We want to find the biaxial strain in the (0001) plane at which Si3Sn (P3m1) has a strain normal to the plane of 0.697 %, give or take 0.060 %. To get there, we run r2SCAN in VASP. Keep in mind that the choices are -2, -1, +1 and +2 %. We can't do a run at any other setting.

Our first run is at +2 %, and it comes out at -0.576 %.

We know that a crystal that is stretched in a plane usually gets thinner across it. With the current value too low, the sensible next step is -1 %, and that gives 0.326 %.

From a straight line through the last two runs, the target should be around -2.2 %. We run at -2 %, the nearest available setting, and get 0.670 %.

That's within the tolerance of the target, so we can stop here.